Searching among crystals of three elements for a given band gap

The goal is a band gap of 2.0 eV, to within 0.1 eV, among 9 crystals of three elements. Candidates are calculated one after another with PBEsol+D3(BJ) in SIESTA 5.4.2.

For every candidate, the volume per atom is already available from previous calculations and is listed below.

| candidate | structure | volume per atom (Å³) |
|---|---|---|
| Al3Sb2As | I-4m2 | 26.62 |
| Ba2MgO3 | P-3m1 | 16.42 |
| Ga2SeS | R3m | 22.19 |
| GaIn4Sb5 | Imm2 | 32.76 |
| Al2SbAs | R3m | 25.63 |
| Mg3ZnO4 | Pm-3m | 9.32 |
| AlIn4Sb5 | Imm2 | 32.81 |
| SrMg3O4 | Pm-3m | 11.72 |
| Ga5As2P3 | I-4m2 | 20.94 |

In earlier results for crystals of three elements, volumes per atom and band gaps mostly move in opposite directions: a larger volume per atom, a smaller band gap. The selection follows this trend.

We start with Ga2SeS and obtain 1.1 eV.

Too low, so next comes a crystal with a smaller volume per atom: SrMg3O4, at 11.72 Å³. It gives 2.0 eV.

This crystal is the one sought, and the search ends here.